## How share of Nb replaced by V controls the density of TaNbN2 (P-6)

Goal of this search: a density of 10.721 g/cm³ for TaNbN2 (P-6), with a tolerance of 0.020 g/cm³. The setting varied is share of Nb replaced by V. Calculations use PET-OMat-S in UPET 0.3.1. We may pick from 0, 33.3, 66.7 and 100 %. No other setting can be run.

The search begins at 100 %, with a result of 10.334 g/cm³. At the end of the range, the first run gave a value that is too low. That leaves settings on one side only. Next is 66.7 %, which gives 10.426 g/cm³. That step went the right way, but not far enough. So 33.3 %, further on, comes next. It gives 10.576 g/cm³. By a straight line through the last two points, the target lies at about 1 %. The run at 0 %, the nearest setting, gives 10.720 g/cm³. This is within the tolerance. The search ends.